Finding the biaxial strain in the (100) plane that gives BeO (P4_2/mnm) a wanted band gap

The task: find the biaxial strain in the (100) plane at which BeO (P4_2/mnm) has a band gap of 6.79 eV, to within 0.02 eV. Each run is an LDA calculation in FLEUR MaX-R8.1. The structures used here come from an earlier relaxation with HSE06, a different method. The choice is limited to 0, +1, +2 and +3 %, the only settings at which runs can be made.

We start at +2 % and get 6.94 eV. Too high. To learn which way to move, we run a second time at 0 % and get 7.20 eV. Draw a straight line through the last two results: it hits the target near +3.2 %. The nearest setting we can use is +3 %, and it gives 6.78 eV. This is within the tolerance, so the search stops here.